### Search among crystals that contain aluminium for a target maximum zone-centre phonon frequency without LO shift

Starting from 13 crystals that contain aluminium, candidates were calculated one by one with r2SCAN+rVV10 in the unnamed plane-wave code to find one with a maximum zone-centre phonon frequency without LO shift of 1225.5 cm⁻¹, within 20.0 cm⁻¹. The mean nearest-neighbour distance of each candidate was known from earlier calculations and is listed below.

| candidate | structure | mean nearest-neighbour distance (Å) |
|---|---|---|
| AlOs2Mo | Heusler | 2.64 |
| HfAl2PbO6 | P4/mmm | 1.98 |
| TaNbAl2Pb4O12 | I4/mmm | 2.08 |
| AlInCu2O4 | P-3m1 | 1.89 |
| Ba2NbAlO6 | Fm-3m | 2.14 |
| AlIr | CsCl type | 2.59 |
| Ba2TaAlO6 | Fm-3m | 2.14 |
| MgHfAl2O6 | P4/mmm | 1.94 |
| RbKAl2Cl8 | Cmmm | 2.51 |
| RbKAl2Br8 | Cmmm | 2.69 |
| RbKAl2F8 | Cmmm | 1.96 |
| AlB2N3 | Fmm2 | 1.51 |
| AlGaCu2O4 | P-3m1 | 1.87 |

The choice of the next candidate was guided by earlier results for crystals that contain aluminium: in these, a larger mean nearest-neighbour distance was mostly found together with a lower maximum zone-centre phonon frequency without LO shift.

The first calculation, for RbKAl2Br8, gave a maximum zone-centre phonon frequency without LO shift of 327.6 cm⁻¹.

This was too low, so a crystal with a smaller mean nearest-neighbour distance came next: AlGaCu2O4, with a mean nearest-neighbour distance of 1.87 Å. It gave 800.8 cm⁻¹.

Since the value was too low, AlB2N3 was calculated next, as its mean nearest-neighbour distance of 1.51 Å was smaller. The result was 1220.3 cm⁻¹.

This crystal met the target of 1225.5 cm⁻¹ and was therefore the one sought.